Calculations with PBE in CP2K 2026.2 were used to determine the strain along [100] under uniaxial stress at which the mean nearest-neighbour distance of Si4GeC3 (Cm) reaches 1.948 Å, within 0.001 Å. No settings other than -4.5, -3, -1.5 and 0 % were considered in the calculations.

First, a run at 0 % is performed, giving 1.967 Å. The next run used −3 %, which gave 1.952 Å. This setting was chosen on the side indicated by physics, since stretching a crystal usually moves its atoms apart and the preceding value was too high.

The last two runs, joined by a straight line, place the target at about −3.8 %. At −4.5 %, the nearest setting available, 1.946 Å is obtained. Between the neighbouring settings −4.5 % and −3 % the result passes through the target 1.948 Å, but neither setting gives a value within the tolerance. A straight line through the two results meets the target at about −4.0 %. The closer setting is −4.5 %, with 1.946 Å.